# Finding the biaxial strain in the (111) plane that gives Cs2PtI6 (Fm-3m) a chosen density

The goal is the biaxial strain in the (111) plane at which Cs2PtI6 (Fm-3m) has a density of 4.928 g/cm³, to within 0.007 g/cm³. Each run uses SevenNet-0 in SevenNet. Only 0, +0.8, +1.6 and +2.4 % are open to calculation.

We start at +1.6 % and get 4.950 g/cm³. The value so far is too high. Since stretching a crystal usually lowers its density, the next setting is +2.4 %. It gives 4.914 g/cm³. No setting meets the target of 4.928 g/cm³. The neighbouring settings +1.6 % and +2.4 % bracket it, but neither result is within the tolerance. The closer one is +2.4 %, with 4.914 g/cm³. A straight line between the two results reaches 4.928 g/cm³ at about +2.09 %.